### A target band gap among crystals of space group C2/c

Which of 9 crystals of space group C2/c has a band gap of 1.622 eV, within 0.300 eV? We answer this one candidate at a time. Each calculation uses r2SCAN+D3(BJ) in the unnamed plane-wave code. The table gives the mean nearest-neighbour distance for each candidate. These values come from earlier calculations.

| candidate | mean nearest-neighbour distance (Å) |
|---|---|
| V2S5 | 2.1363 |
| SiF4 | 1.5609 |
| CCl4 | 1.7723 |
| H4C4NO | 1.1166 |
| CBr4 | 1.9445 |
| Na2Al3AgO6 | 2.0246 |
| CI4 | 2.1775 |
| Ta2S5 | 2.3100 |
| CF4 | 1.3239 |

For crystals of space group C2/c, mean nearest-neighbour distances and band gaps mostly move in opposite directions in earlier results. So a larger mean nearest-neighbour distance points to a smaller band gap. The choice follows this rule.

The first candidate is CBr4. Its band gap comes out as 2.975 eV. This is too high. So a crystal with a larger mean nearest-neighbour distance comes next. That is V2S5, with a mean nearest-neighbour distance of 2.1363 Å. It gives 0.309 eV. The linear estimate from the last two results is a mean nearest-neighbour distance of about 2.0418 Å. The closest remaining candidate is Na2Al3AgO6, with 2.0246 Å. Its result is 2.821 eV. The search is complete, with no crystal found. The bounds on the mean nearest-neighbour distance are 2.0246 Å and 2.1363 Å. They come from the results so far together with the guiding rule. Every untried candidate lies outside them. The closest result belongs to Na2Al3AgO6, at 2.821 eV.